We seek the biaxial strain in the (001) plane at which Al2CoAg (P4/mmm) has a Fermi velocity of 5.61 ×10⁵ m/s (tolerance 0.05 ×10⁵ m/s). The Fermi velocity is calculated with PBEsol, using FLEUR. Calculations can only be run at the following settings: -3.6, -2.4, -1.2 and 0 %.

A first calculation at 0 % yields 6.17 ×10⁵ m/s.

The first run, at the outermost setting, gave a value that is too high. With that, the search can only move in one direction. Next comes −2.4 %, with a result of 5.61 ×10⁵ m/s. This is within the tolerance of the target, so the search ends here.